Below, the uniaxial strain along z is varied for Al (fcc) until its volume per atom lies within 0.03 Å³ of 16.02 Å³. The calculations were done in the unnamed code with LDA. Calculations are available only at the following settings: -3, -2.5, -2, -1.5, -1, 0, +0.5, +1, +1.5, +2, +2.5 and +3 %.

We start at -1 %, which gives 15.65 Å³.

At this point the result is too low. It is known that stretching a crystal usually gives it more volume. The search therefore continues with +2.5 %, and the value becomes 16.20 Å³.

A linear estimate from the last two runs puts the target near +1.35 %. We use the closest available setting, +1.5 %, and get 16.04 Å³.

Since this is within the tolerance, the search is complete.